The question is at which thickness of a film with (100) faces the ionisation energy of Al4GaAs5 (I-4) reaches 4.656 eV, within 0.020 eV. Calculations with PBEsol in VASP answer it. The available runs are limited to 4.5, 9, 13.5 and 18 Å.

The search starts at 9 Å. This gives 4.922 eV. This is above the target. A second run, at 18 Å, is needed to find the direction. It gives 4.983 eV.

The value moved away from the target. So the next run is at 4.5 Å, on the other side. It gives 4.660 eV. With this, the target is reached. Three runs were needed in total.